We now ask which of 13 films with (100) faces has a surface energy of 1.311 J/m², within 0.040 J/m². The surface energy is calculated with CHGNet 0.3.0+D3(BJ) in the chgnet package, one candidate at a time.

The table below summarizes the mean nearest-neighbour distance of each candidate, taken from earlier calculations.

```
candidate	crystal structure	film	mean nearest-neighbour distance (Å)
MgZnO2(100)	Pmn2_1	9.9 Å	1.9480
YSc2InN4(100)	I-4m2	9.3 Å	2.2112
MgSiN2(100)	Pna2_1	13.3 Å	1.8001
Sr2NiWO6(100)	I4/m	11.2 Å	2.0169
Ag2Se(100)	P2_12_12_1	6.7 Å	2.6501
GeSnO4(100)	P-42_1m	9.2 Å	1.9057
ScInO3(100)	C2/m	5.8 Å	2.1094
Si2GeN4(100)	P2_1/m	13.5 Å	1.7381
Sc2InN3(100)	C2/m	9.6 Å	2.1475
HfSiSe(100)	P4/nmm	8.9 Å	2.5813
SiGeO4(100)	Cmmm	12.3 Å	1.7782
SrTiO3(100)	I4/mcm	5.5 Å	1.9726
Al4GaAs5(100)	Imm2	8.0 Å	2.4242
```

Earlier results for films with (100) faces show that those with a larger mean nearest-neighbour distance mostly have a lower surface energy. We use this to guide the choice of candidates.

Our starting candidate is SrTiO3(100). Its surface energy turns out to be 1.083 J/m².

We are below the target, and a crystal with a smaller mean nearest-neighbour distance comes next: MgSiN2(100), at 1.8001 Å. Its result is 1.974 J/m².

A linear estimate gives a mean nearest-neighbour distance of about 1.9285 Å. Among the remaining candidates, MgZnO2(100) comes closest at 1.9480 Å. It gives 1.329 J/m².

That matches the target of 1.311 J/m², so this is the crystal we wanted, and the search is complete after three runs.